The question here is which of 10 films with (010) faces has an ionisation energy of 7.3 eV, within 0.1 eV. We calculate the ionisation energy for one candidate at a time with HSE06 in VASP. We relaxed the structures with PBE first and then ran the calculations on them.

We start from the band gap of the candidates, which earlier calculations have already provided.

| candidate | crystal structure | film | band gap (eV) |
|---|---|---|---|
| KCdCl3(010) | Pnma | 8.1 Å | 5.070 |
| MgTi2O5(010) | Cmcm | 9.8 Å | 4.189 |
| Si2N2O(010) | Cmc2_1 | 5.5 Å | 3.917 |
| GeSnSb2Te5(010) | Cm | 12.4 Å | 0.797 |
| Ge2SnTe3(010) | Cm | 4.3 Å | 1.060 |
| Lu2YSc3In3N9(010) | – | 7 Å, Lu at the surface | 2.258 |
| GeSnN2(010) | Ima2 | 7.8 Å | 1.972 |
| Al2GaSbAs2(010) | Cm | 8.4 Å | 1.708 |
| Cd5Te3Se2(010) | Cm | 9.1 Å | 2.127 |
| Al2Ga2InAs5(010) | Cm | 6.2 Å | 0.987 |

Among films with (010) faces, a larger band gap has mostly gone together with a higher ionisation energy in earlier results, which helps guide the choice here.

We start with Cd5Te3Se2(010), which gives 6.0 eV. Since that falls short, we go for a larger band gap. MgTi2O5(010), with a band gap of 4.189 eV, gives 8.7 eV. To bring the value down, we choose a crystal with a smaller band gap, namely Lu2YSc3In3N9(010) (2.258 eV). The result is 4.6 eV. From the last two results, a straight line suggests a band gap of about 3.530 eV. Among the remaining crystals, Si2N2O(010) with 3.917 eV is closest. It gives 7.3 eV. This is close enough to the target of 7.3 eV, so the search ends with this crystal after four runs.